## A target maximum zone-centre phonon frequency without LO shift among crystals that contain molybdenum

We seek, among 9 crystals that contain molybdenum, a crystal whose maximum zone-centre phonon frequency without LO shift equals 214.0 cm⁻¹ to within 10.0 cm⁻¹. Each candidate is computed in turn with optB88-vdW in VASP. For each candidate, the mean nearest-neighbour distance from earlier calculations is shown below.

```json
[
  {"candidate": "MoPb2", "structure": "P6_222", "mean nearest-neighbour distance (Å)": 2.99},
  {"candidate": "MoSi2", "structure": "P6_222", "mean nearest-neighbour distance (Å)": 2.58},
  {"candidate": "NiMo", "structure": "Pmma", "mean nearest-neighbour distance (Å)": 2.60},
  {"candidate": "NbMo", "structure": "CsCl type", "mean nearest-neighbour distance (Å)": 2.79},
  {"candidate": "MoTe2", "structure": "P6_3/mmc", "mean nearest-neighbour distance (Å)": 2.75},
  {"candidate": "TaMo", "structure": "CsCl type", "mean nearest-neighbour distance (Å)": 2.80},
  {"candidate": "CoMo", "structure": "CsCl type", "mean nearest-neighbour distance (Å)": 2.59},
  {"candidate": "MoS2", "structure": "P6_3/mmc", "mean nearest-neighbour distance (Å)": 2.42},
  {"candidate": "TiNbMo2", "structure": "Heusler", "mean nearest-neighbour distance (Å)": 2.77}
]
```

Guided by earlier results for crystals that contain molybdenum, in which a larger mean nearest-neighbour distance mostly accompanies a lower maximum zone-centre phonon frequency without LO shift, the search picks candidates accordingly.

The calculation for MoS2 comes first and returns 453.6 cm⁻¹. A larger mean nearest-neighbour distance is needed, and NbMo (2.79 Å) is calculated next, returning 247.6 cm⁻¹. Linear estimation from the latest pair suggests a mean nearest-neighbour distance near 2.85 Å, so TaMo (2.80 Å) is next, yielding 219.1 cm⁻¹. The result matches the target of 214.0 cm⁻¹, so this crystal is the one sought.